**Searching crystals that contain indium for a given minimum direct gap**

This page records a search among 10 crystals that contain indium for a minimum direct gap of 0.292 eV (tolerance 0.050 eV). Each candidate was calculated individually with LDA as implemented in SIESTA. Values of the volume per atom from earlier calculations are available for all candidates and are shown in the table.

| candidate | volume per atom (Å³) |
|---|---|
| NbInO4 (P2/c) | 11.852 |
| ScInN2 (P-3m1) | 11.628 |
| Ga2In6Se5S3 (Pm) | 26.375 |
| YSc2InN4 (P4/mmm) | 12.168 |
| Ga3In2N5 (R3m) | 12.787 |
| InAlN2 (P-6m2) | 12.448 |
| Al2GaIn3Sb6 (Cm) | 31.206 |
| InBi2SbS6 (R3m) | 23.400 |
| GaIn2Se3 (P1) | 26.709 |
| Ga2InP3 (P3m1) | 21.534 |

Within crystals that contain indium, the volume per atom and the minimum direct gap have mostly moved in opposite directions in earlier results, those with a larger volume per atom having a smaller minimum direct gap. The next candidate is chosen accordingly.

1. The value obtained for Ga2In6Se5S3, the starting candidate, is 0.473 eV.
2. As the result exceeds the target, the search moves to a larger volume per atom. The next candidate, GaIn2Se3 (26.709 Å³), yields 0.288 eV.

This is the crystal that was looked for, and the search concludes after two runs.